The band gap of crystals of space group Cm: a search for a given value

This search aimed to find, among 12 crystals of space group Cm, one whose band gap came within 0.1 eV of 1.4 eV. Each candidate was calculated in turn with PBEsol using SIESTA. These calculations were based on structures that had earlier been relaxed with r2SCAN.

The following table lists the known mean atomic mass of each candidate.

```
candidate   mean atomic mass (u)
Y3Ga2InN6                     50
Al3SbAsP                      51
Sc2AlB5N8                     18
Al2GaAuSb4                   101
Al3BN4                        18
Y2ScAlN4                      38
In2B3P2N3                     37
W4MoC5                        89
Al2SiGeO7                     24
Al2GaBSb4                     78
Al3GaP4                       34
MgGeO3                        29
```

In selecting candidates, I relied on the trend found earlier for crystals of space group Cm: those with a higher mean atomic mass mostly showed a smaller band gap.

First, Y2ScAlN4 was calculated, with a result of 0.5 eV.

The value fell short of the target, and Sc2AlB5N8, whose mean atomic mass of 18 u was lower, was calculated next. It gave 1.9 eV.

The last two results, joined by a straight line, pointed to a mean atomic mass of about 25 u. The nearest remaining candidate, Al2SiGeO7 with 24 u, gave 3.6 eV.

The calculation for Al2SiGeO7 did not follow the rule of thumb and led away from the target, so the mean atomic mass was not the only factor. Further candidates were then tried. As the result lay above the target, Al3GaP4 was taken next for its higher mean atomic mass of 34 u, and it gave 1.4 eV.

It was thus the crystal the search had aimed at, and no further candidates were examined.